Search over biaxial strain in the (110) plane for a chosen band gap of GaN (zinc blende)

The aim was to find the biaxial strain in the (110) plane at which the band gap of GaN (zinc blende) reached 1.33 eV, within 0.02 eV. Calculations with PBEsol in VASP 6.6.1 were used. Runs were possible only at -1.2, 0, +1.2 and +2.4 %.

Run 1 was made at 0 % and gave 1.73 eV. One run above the target left the direction open, so the next was made at -1.2 %. It gave 1.78 eV. The last step went the wrong way, so the next run was at +1.2 %, on the other side. It gave 1.53 eV. A straight line through the two latest runs gave about +3.1 % for the target, so the next run was at +2.4 %, the closest available. It gave 1.33 eV. As this lay within the tolerance, the search stopped here, having used four runs.